**Finding a target surface energy among films with (10-10) faces**

We calculate the surface energy of 11 films with (10-10) faces one after another, with PBEsol in GPAW, until one lands within 0.100 J/m² of 1.656 J/m².

The table lists the mean nearest-neighbour distance of every candidate, taken from earlier calculations.

| candidate | crystal structure | film | mean nearest-neighbour distance (Å) |
|---|---|---|---|
| CdS(10-10) | NiAs type | 13.2 Å | 2.6716 |
| Pb3SeS2(10-10) | P-3m1 | 14.6 Å | 2.8006 |
| Mg2ZnO3(10-10) | P-3m1 | 10.4 Å | 1.9908 |
| BaP2C(10-10) | R-3m | 4.5 Å | 2.0096 |
| AuPt(10-10) | R-3m | 5.7 Å | 2.7119 |
| ZrSiC2(10-10) | P6_3mc | 14.2 Å | 1.9427 |
| TaSiC2(10-10) | P6_3mc | 13.9 Å | 1.9252 |
| GeTe(10-10) | NiAs type | 14.7 Å | 2.8489 |
| CsRbCl2(10-10) | P-3m1 | 8.0 Å | 3.1981 |
| CdPb2SeS2(10-10) | P-3m1 | 14.2 Å | 2.7289 |
| HfTa2C3(10-10) | P-3m1 | 5.5 Å | 2.0378 |

Earlier results on films with (10-10) faces guide the selection. Where the mean nearest-neighbour distance is larger, the surface energy is mostly lower.

The first candidate is ZrSiC2(10-10), with a surface energy of 1.051 J/m².

The result falls short of the target. We move to a smaller mean nearest-neighbour distance and pick TaSiC2(10-10) (1.9252 Å), which gives 1.716 J/m².

The result matches the target of 1.656 J/m² within the tolerance. This is the crystal the search looks for.